At what biaxial strain in the (0001) plane does the maximum atomic spin moment of CoIr2 (CdI2 type) reach 1.35 μB, to within 0.01 μB? We answer this with calculations using LDA in FLEUR. The crystal structures had been relaxed with PBEsol before these calculations were carried out. The runs are restricted to 0, +1, +2 and +3 %, and no other settings can be used.

A first run at 0 % yields 1.28 μB.

At the extreme setting the value is too low. With no setting further out to try, the search has to continue on the opposite side, and +2 % is the next candidate. Its result is 1.34 μB. This result is close enough to the target, so no further runs are needed.